Candidates for a target effective electron mass among crystals of two elements

Among 13 crystals of two elements, a crystal with an effective electron mass of 0.67 mₑ ± 0.02 mₑ is sought. Candidates are calculated one by one with GLLB-SC in GPAW 26.7.0. All structures had been relaxed with PBEsol before these calculations.

The candidates and their band gap, taken from earlier calculations:

| candidate | structure | band gap (eV) |
|---|---|---|
| OsP2 | Pnnm | 1.36 |
| TeSe5 | C2 | 0.63 |
| Si3N4 | P6_3/m | 7.15 |
| CaC2 | I4/mmm | 2.88 |
| SiO2 | Ama2 | 10.08 |
| SnS2 | I4/m | 1.34 |
| SiGe | I-4m2 | 0.82 |
| GeO2 | P4_12_12 | 6.30 |
| SiO2 | C222_1 | 9.96 |
| AlP | zinc blende | 2.77 |
| AlH3 | R-3c | 5.54 |
| Rb2S3 | Cmc2_1 | 2.82 |
| NaF | rock salt | 12.33 |

Earlier results for crystals of two elements show that those with a larger band gap mostly have a larger effective electron mass. This guides the choice of candidates.

The search begins with GeO2, for which the calculated effective electron mass is 0.51 mₑ. The value is below the target. The next candidate, SiO2 (C222_1), has a larger band gap (9.96 eV) and gives 0.59 mₑ. The result is too low. NaF, with a larger band gap of 12.33 eV, follows and gives 0.66 mₑ. This is within the tolerance of the target, so this crystal is the one sought.